**Setting the mean nearest-neighbour distance of FeP (Pnma) by adjusting the biaxial strain in the (010) plane**

The aim is to find the biaxial strain in the (010) plane giving FeP (Pnma) a mean nearest-neighbour distance of 2.220 Å, accurate to 0.002 Å. Each run is a PBE calculation in VASP. We can run calculations at -3, -2, -1 and 0 % and at no other settings.

We start at 0 %, which gives 2.227 Å.
As stretching a crystal usually moves its atoms apart, and the result so far is too high, −2 % is tried next. It yields 2.203 Å.
From a straight line through the last two runs, the target should lie near −0.6 %. A run at −1 %, the nearest setting on offer, gives 2.215 Å.
No setting meets the tolerance. The target of 2.220 Å lies between the results for −1 % and 0 %, which are neighbours among the available settings, but neither is close enough. The nearer of the two is −1 %, at 2.215 Å. A straight line between the two results reaches the target at about −0.6 %.